Which pressure gives Ni3Pd (Fm-3m) the wanted lattice parameter a

Question: at which pressure does the lattice parameter a of Ni3Pd (Fm-3m) reach 5.7809 Å, within 0.0040 Å? Answered by calculations with MEAM in LAMMPS. Runs can be set up at 0, 2, 4 and 8 GPa. Intermediate settings are not possible.

Starting at 4 GPa, the result is 5.7382 Å.

So far the value is too low. The next run uses 2 GPa, chosen because pressure usually shortens the lattice parameters. It gives 5.7581 Å.

The last two runs, joined by a straight line, put the target near −0.3 GPa. At 0 GPa, the nearest setting, the result is 5.7791 Å.

That meets the target 5.7809 Å within tolerance. Search stopped after three runs.